It is to be determined at which shear strain between [001] and [110] the minimum direct gap of Si (diamond) reaches 2.0 eV, within 0.1 eV. This is answered by calculations with PBEsol in GPAW 26.7.0. Only the settings 0, +1.5, +3 and +4.5 % are available for runs.

The search is started at 0 %, where 2.5 eV is found. The first run was made at the extreme setting of the range, and the value obtained there was too high. Only settings on one side remain, so +3 % is run next. It gives 2.2 eV. A straight line through the last two runs reaches the target at about +5.0 %. The nearest available setting, +4.5 %, is used next and gives 2.0 eV. Since 2.0 eV, obtained at +4.5 %, is within the accepted tolerance, +4.5 % is taken as the result of the search.